## Target shear modulus: a search through crystals that contain aluminium

Task: find which of 12 crystals that contain aluminium had a shear modulus of 26.9 GPa, within 2.0 GPa. The shear modulus was calculated with PET-OMAD-S+D3(BJ) in UPET 0.3.1, one candidate at a time. Earlier calculations had given the formation energy for every candidate. These values are listed below.

```
candidate       structure  formation energy (eV/atom)
Al3GaIn2Sb2As4         C2                     −0.1539
Al2SbAs             F-43m                     −0.1608
Al3InAs2N2             C2                     −0.5868
AlBAsN              P-6m2                     −0.1442
Sc5AlN6             P-6m2                     −1.8947
Al2GaInSb4             P1                     −0.0209
Al5AsP4               R3m                     −0.4770
Al2SeS                R3m                     −0.7385
Y2Al5InN8            R-3m                     −1.2400
ScAl2InN4           P-42m                     −1.1683
AlGa7As5P3             Cm                     −0.3138
AlB3Sb2As2           Cmm2                      0.2980
```

Guide for the choice: in earlier results for crystals that contain aluminium, those with a higher formation energy mostly had a lower shear modulus. The first crystal calculated was Sc5AlN6, with a result of 77.6 GPa. Since the value was too high, the next candidate needed a higher formation energy. ScAl2InN4, at −1.1683 eV/atom, was run and gave 70.8 GPa. To bring the value down toward the target, a higher formation energy was tried: AlGa7As5P3, at −0.3138 eV/atom, which gave 39.8 GPa. From a straight line through the last two points, the target lay at a formation energy of about 0.0418 eV/atom. Al2GaInSb4, at −0.0209 eV/atom, was the closest match left, and it gave 25.5 GPa. The value fell within the tolerance, so the search ended with this crystal.